# Setting the volume per atom of SiS2 (I-42d) through the choice of biaxial strain in the (001) plane

For SiS2 (I-42d), the biaxial strain in the (001) plane giving a volume per atom of 20.1 Å³ within 0.1 Å³ is located with PBE+D3(BJ) calculations in CP2K. The accessible settings are limited to -4.5, -3, -1.5 and 0 %.

The calculation at 0 % comes first and gives 21.0 Å³. The value so far is too high. Since stretching a crystal usually gives it more volume, the next setting is -3 %, which gives 20.4 Å³. A straight line through the last two runs reaches the target at about -4.5 %. The nearest available setting, -4.5 %, gives 20.1 Å³. This is within tolerance: -4.5 % gives 20.1 Å³, found in three runs.